## Finding the biaxial strain in the (110) plane that gives V6SnSb (Pm-3) a chosen in-plane stress

Let's find the biaxial strain in the (110) plane at which the in-plane stress of V6SnSb (Pm-3) hits 1.940 GPa, within 0.400 GPa. We use UPET with PET-OMat-S for each run. Keep in mind that runs are possible only at -2, -1, +1 and +2 %, and at no other setting.

At -2 %, our first calculation comes out at -4.631 GPa. The value so far is too low. We know that more stretching needs more tensile stress, so the next setting should be on the side this points to. That is +1 %, and it gives 1.862 GPa. This result is close enough to the target of 1.940 GPa, which ends the search.